Finding the pressure that gives KLaZr2Se6 (P4/mmm) the wanted change in volume per atom

The question here is at which pressure the change in volume per atom of KLaZr2Se6 (P4/mmm) reaches −4.46 %, within 0.30 %. Calculations with PET-OMat-S in UPET are used to answer it. Calculations can be run only at the following settings: 1.5, 3, 4.5 and 6 GPa.

The search begins at 4.5 GPa. The result is −6.40 %. This is too low, and one run alone does not show which way to go, so a second run is made at 6 GPa. It gives −8.12 %. The straight line through the last two points crosses the target at about 2.8 GPa. Running at 3 GPa, the closest available setting, gives −4.50 %. This meets the tolerance, and no further runs are needed.